This study addressed the biaxial strain in the (001) plane required for a minimum direct gap of 1.694 eV in Cu2B2SeS3 (C2), within 0.005 eV. The minimum direct gap was calculated with PBEsol+D3(BJ) using GPAW 26.7.0. Prior to these calculations, the structures were relaxed with r2SCAN. Only the settings -2, -1, 0, +1 and +2 % were available for the calculations.

A first calculation was performed at 0 % and yielded 1.669 eV.
As the value lay below the target and its dependence on the setting was not yet known, a second point at +2 % was calculated. It gave 1.711 eV.
A linear estimate based on the last two runs gave about +1.2 %, and the next calculation was made at the nearest setting, +1 %. It gave 1.692 eV.
This met the target of 1.694 eV within the tolerance, completing the search after three runs.